Finding a crystal with a given band gap among crystals of space group Imm2

Here is the question. Which of these 12 crystals of space group Imm2 has a band gap of 2.03 eV, within 0.08 eV? We calculate the band gap one candidate at a time, with HSE06@PBE in GPAW 26.7.0. Before these calculations, the crystal structures had been relaxed. The method for that was LDA.

The mean atomic mass is available for all candidates. Here are the values:

```
candidate  mean atomic mass (u)
GaIn2AsP2                 72.71
MgZn2O3                   33.84
MgZn2Se3                  65.33
In2S3                     65.16
Mg4PbSe5                  69.93
Al4GaAs5                  55.23
MgZn2S3                   41.87
Si3Ge3N8                  29.59
Al3AsP2                   36.30
Si4GeSn5                  77.85
MgZn2Te3                  89.64
ZnCdHgS3                  79.09
```

Here is a rule of thumb for crystals of space group Imm2. When the mean atomic mass is higher, the band gap is mostly smaller. Earlier results support this, and we use it to choose.

1. Take In2S3 first. It gives 1.81 eV.
2. Below target. We go to Al4GaAs5, with its lower mean atomic mass of 55.23 u, and get 2.04 eV.

This meets 2.03 eV within the tolerance. So the search has found its crystal.